## Adjusting the shear strain between [001] and [110] to reach a target minimum direct gap in Mg3ZnO4 (Pm-3m)

For Mg3ZnO4 (Pm-3m), the aim was to find the shear strain between [001] and [110] at which the minimum direct gap reaches 3.335 eV, to within 0.006 eV. The calculations were made with WC in FLEUR MaX-R8.1. Before these calculations, the structures were relaxed with PBEsol. Runs are possible only at the following settings: 0, +0.75, +1.5 and +2.25 %.

At +1.5 %, the first calculation gave 3.318 eV.
Since the value was too low and the direction was not yet known, I made a second run at 0 %, obtaining 3.377 eV.
A linear estimate from the last two runs places the target at about +1.07 %. I ran the nearest available setting, +0.75 %, and obtained 3.348 eV.
The target of 3.335 eV falls between the results for the neighbouring settings +0.75 % and +1.5 %. Since neither result is within the tolerance, no setting qualifies. The best available is +0.75 %, with 3.348 eV, and a linear estimate between the two results gives about +1.07 %.

All runs referred to so far appear in the table below, in the sequence in which they were performed.

```
strain (%)  minimum direct gap (eV)
1.5                           3.318
0                             3.377
0.75                          3.348
```